## Setting the pressure to reach a wanted bulk modulus for AlSb (zinc blende)

Here is a search problem. For AlSb (zinc blende), at which pressure does the bulk modulus come to 63.9 GPa within 1.0 GPa? The runs use PET-OMAD-S in UPET 0.3.1. For this exercise, a calculation can be done at 0, 2, 4 and 6 GPa, but not in between or beyond these values.

At 4 GPa, the first calculation gives 66.0 GPa. We are above the target and need a second point to find the direction. At 2 GPa, the result is 60.8 GPa. Here the search runs out of settings. Between the neighbours 2 GPa and 4 GPa the result passes through 63.9 GPa, but neither lands within the tolerance. We report 4 GPa as the closest, with 66.0 GPa, and note that a straight line between the two results meets the target at about 3.2 GPa.